Finding the biaxial strain in the (001) plane that gives TiSi2C3 (I-4m2) the wanted mean nearest-neighbour distance

Using PBE in VASP 6.6.1, I search for the biaxial strain in the (001) plane at which the mean nearest-neighbour distance of TiSi2C3 (I-4m2) equals 1.9187 Å, within 0.0020 Å. The settings at which I am able to carry out runs are -2, -1, 0, +1 and +2 %.

A run at 0 % comes first, and it yields 1.9263 Å.

My result is too high at this point. Since stretching a crystal usually moves its atoms apart, the next setting should be -1 %. It gives 1.9186 Å.

With this I have reached 1.9187 Å within the tolerance, after two runs in all.

If I interpolate between the runs, the value of exactly 1.9187 Å lies at about -0.99 %.